Finding the pressure that gives TaNb3VN5 (R3m) the lattice parameter a we want

We now use Quantum ESPRESSO 7.5 and PBEsol to find out at what pressure the lattice parameter a of TaNb3VN5 (R3m) comes to 3.0355 Å, allowing a tolerance of 0.0010 Å. Only the following settings are available for the runs: 0, 2, 4, 6 and 8 GPa.

The first run, at 4 GPa, gives 3.0471 Å.

So far the value is too high. Since pressure usually shortens the lattice parameters, the next setting to try is 6 GPa, which gives 3.0414 Å.

If we draw a straight line through the last two results, it meets the target at roughly 8.1 GPa. We therefore run at 8 GPa, the closest available setting, and get 3.0359 Å.

This lies within the tolerance, so the search is finished after three runs.